Our target is an electron affinity of 1.13 eV, with a tolerance of 0.08 eV, somewhere among 8 films that contain bromine. We calculate the candidates one by one with SCAN in VASP. The crystal structures were relaxed beforehand with PBEsol, a different method from the one used for these values.

Earlier calculations have already provided the band gap of these candidates. They are listed here.

| candidate | crystal structure | film | band gap (eV) |
|---|---|---|---|
| RbBr(001) | rock salt | 13.6 Å | 4.95 |
| LiAlBr4(100) | Cmmm | 16.8 Å | 1.19 |
| Ca2SbBr(11-20) | P-6m2 | 10.6 Å | 1.50 |
| CsBr(110) | CsCl type | 9.0 Å | 4.62 |
| BaBiBrO2(100) | I4mm | 4.1 Å | 2.98 |
| CsVBr3(11-20) | P6_3/mmc | 7.5 Å | 1.74 |
| Ca2BrN(11-20) | R-3m | 7.3 Å | 1.55 |
| LiBr(001) | rock salt | 13.5 Å | 5.82 |

In earlier results for films that contain bromine, the electron affinity has mostly been smaller where the band gap is larger, so the band gap serves as a guide for picking candidates.

First up is LiAlBr4(100), with a result of 5.19 eV.

Too high, so we choose a larger band gap. The next candidate is RbBr(001) (4.95 eV), which gives 1.18 eV.

This is the crystal the search was looking for.